Which of these 14 crystals of space group R-3m that contain oxygen has a band gap of 2.3 eV, within 0.2 eV? We calculate the band gap one candidate at a time with PBEsol in Quantum ESPRESSO 7.5. The table below collects the formation energy of each candidate, taken from earlier calculations.

| candidate | formation energy (eV/atom) |
|---|---|
| Zr2HfTiO8 | -3.36 |
| Al2CO | -1.29 |
| Mg3ZnSi2O8 | -2.64 |
| Cs2ZnS2O6 | -1.61 |
| CaMn4O8 | -2.00 |
| Mg3ZnSn2O8 | -2.11 |
| CdAgO2 | -0.46 |
| NaLaO2 | -2.68 |
| Al2CdSO3 | -1.97 |
| ScAl2CNO | -1.67 |
| Li3PdRu3O8 | -1.12 |
| MgZn4Cd3O8 | -1.37 |
| LaZnPO | -1.92 |
| In3AgO2 | -0.30 |

Previous calculations on crystals of space group R-3m that contain oxygen show a pattern: where the formation energy is higher, the band gap is mostly smaller. This steers our choice.

The first candidate is MgZn4Cd3O8, and it gives 0.2 eV. To bring the value up to the target, we chose a crystal with a lower formation energy, namely Mg3ZnSi2O8 at -2.64 eV/atom. The result is 3.7 eV. Drawing a straight line through the two latest results, the target should sit at a formation energy of roughly -2.13 eV/atom. Among those left, Mg3ZnSn2O8 is nearest at -2.11 eV/atom. Its result is 1.3 eV. Here is where things stand: no remaining candidate has a formation energy between -2.64 eV/atom and -2.11 eV/atom, which is the window the results and the search rule point to. The nearest value we found was 1.3 eV, for Mg3ZnSn2O8. That closes the search.